# Locating the biaxial strain in the (110) plane that yields a desired Fermi velocity for AlCo (CsCl type)

At which biaxial strain in the (110) plane does the Fermi velocity of AlCo (CsCl type) reach 3.06 ×10⁵ m/s, within 0.01 ×10⁵ m/s? We answer this with PBE calculations in VASP. The accessible settings are restricted to -0.5, 0, +0.5 and +1 %.

A first calculation at 0 % returns 3.08 ×10⁵ m/s. This is too high, and one run does not show which direction lowers it. A second run at -0.5 % gives 3.11 ×10⁵ m/s.

The last two results, joined by a straight line, meet the target at roughly +0.33 %. At +0.5 %, the nearest setting, the calculation yields 3.05 ×10⁵ m/s. This value falls inside the tolerance, which concludes the search.

The runs, in the order carried out, are collected in the following table.

| strain (%) | mean Fermi velocity (×10⁵ m/s) |
|---|---|
| 0 | 3.08 |
| -0.5 | 3.11 |
| 0.5 | 3.05 |